A minimum direct gap of 3.6 eV, within 0.1 eV, is looked for among 11 crystals of four elements. Candidates are calculated singly with HSE06 in VASP. All structures had been relaxed beforehand, with PBE+D3(BJ).

Already available for all candidates is the mean atomic mass, as listed below.

| candidate | structure | mean atomic mass (u) |
|---|---|---|
| Al4Te2SeS | P3m1 | 59 |
| TiSn3Se5S3 | P3m1 | 75 |
| BiAsTe2S | R3m | 114 |
| SbAsTe2Se | Cm | 106 |
| Bi2Sb2Te3Se3 | Pm | 128 |
| ZnCdP2S6 | C2 | 43 |
| GaInTeSe | P3m1 | 98 |
| WMoSe2S2 | Pm | 84 |
| MgZnAsI | P3m1 | 73 |
| Sb2TeSeS | R3m | 96 |
| ZnAl2P2I2 | Fmm2 | 62 |

Earlier results for crystals of four elements show that those with a higher mean atomic mass mostly have a smaller minimum direct gap. This was used to guide the choice of candidates. SbAsTe2Se is calculated first, and its minimum direct gap comes out as 0.2 eV. The result is below the target. ZnCdP2S6, whose mean atomic mass is lower (43 u), is calculated next, and 3.6 eV is obtained. The search is complete at this point. The crystal sought is this one, found after two runs.